# Finding a crystal with a wanted phonon-limited resistivity at 300 K among crystals of space group R-3m

Here we look for a crystal with a phonon-limited resistivity at 300 K of 5.04 μΩ cm, within 1.00 μΩ cm, among 13 crystals of space group R-3m. One candidate at a time is calculated with PBEsol using the unnamed code. The table below collects the Drude plasma energy for all candidates, known from earlier calculations.

```
candidate  Drude plasma energy (eV)
ZrHfN2                        8.227
Ti2C                          3.682
Ti2Mo3                        4.362
Sc2GeS                        2.983
AlCu                          8.316
ScNbC2                        3.328
Ta2Al3Co                      3.565
V2GaC                         4.052
HfNiSi4                       3.492
ZrTaSi2                       4.395
Li3Zn2                        6.471
Ti2AsC                        4.404
YZrN2                         6.207
```

Here a trend helps: among crystals of space group R-3m, a higher Drude plasma energy mostly goes with a lower phonon-limited resistivity at 300 K, according to earlier results. This guides which candidate to try next.

To start, we calculate Ta2Al3Co and obtain 36.86 μΩ cm.

The value lies above the target. A crystal with a higher Drude plasma energy is therefore next: Li3Zn2, whose Drude plasma energy is 6.471 eV. It gives 13.85 μΩ cm.

Because the result is too high, we choose ZrHfN2, whose Drude plasma energy of 8.227 eV is higher. Its result is 12.73 μΩ cm.

That is too high, so next is a crystal with a higher Drude plasma energy: AlCu, at 8.316 eV. It gives 5.46 μΩ cm.

This is the crystal we were looking for, so the search is finished.